# Search over pressure for a specified density of MnTe (NiAs type)

This memo sets out a search for the pressure giving MnTe (NiAs type) a density of 7.590 g/cm³ within 0.030 g/cm³, using PBEsol calculations in VASP 6.6.1. For this study, calculations are possible at 0, 1, 2 and 3 GPa and at no other setting.

A first calculation at 1 GPa yields 7.229 g/cm³. Because pressure raises the density, a value that is too low points towards 3 GPa. That setting is run next and yields 7.596 g/cm³. This meets the target of 7.590 g/cm³ within tolerance. The search is complete after two runs. Interpolation between the runs suggests that 7.590 g/cm³ exactly corresponds to about 2.97 GPa.